Substitution energy of indium-doped crystals: locating a target value

Among 11 indium-doped crystals, we look for one with a substitution energy of 2.9 eV, to within 0.1 eV. Candidates are calculated one after another with PBEsol in GPAW.

From earlier calculations, the change in volume per atom of every candidate is known. The values are:

| candidate | crystal structure | defect | change in volume (%) |
|---|---|---|---|
| AlGa2As3 | P6_3mc | In-doped, cell of 36 atoms | 1.1 |
| ScAuSi | P-6m2 | In-doped, cell of 24 atoms | 1.5 |
| Si3Pb | P-4m2 | In-doped, cell of 32 atoms | -0.5 |
| ZnGeO3 | R-3 | In-doped, cell of 40 atoms | 2.0 |
| SiPbC2 | P-4m2 | In-doped, cell of 32 atoms | -0.6 |
| Si3Ge12Sn | Pm | In-doped, cell of 32 atoms | 1.3 |
| GaBi | zinc blende | In-doped, cell of 32 atoms | 1.1 |
| SiSnC | P3m1 | In-doped, cell of 24 atoms | -0.2 |
| TiSi | Cmmm | In-doped, +0.8% biaxial strain in the (010) plane, cell of 32 atoms | 1.5 |
| Cd3GeS4 | R3m | In-doped, cell of 32 atoms | 0.3 |
| CaGe2 | P6_3mc | In-doped, cell of 24 atoms | 1.6 |

Within indium-doped crystals, earlier results show that candidates with a larger change in volume per atom mostly have a higher substitution energy. The next candidate is chosen accordingly.

In-doped AlGa2As3 is calculated first and gives 0.3 eV. The last result is too low, so the next candidate has a larger change in volume per atom: In-doped ZnGeO3, with 2.0 %. It gives 2.9 eV. The result is within the tolerance, so this is the crystal that was looked for.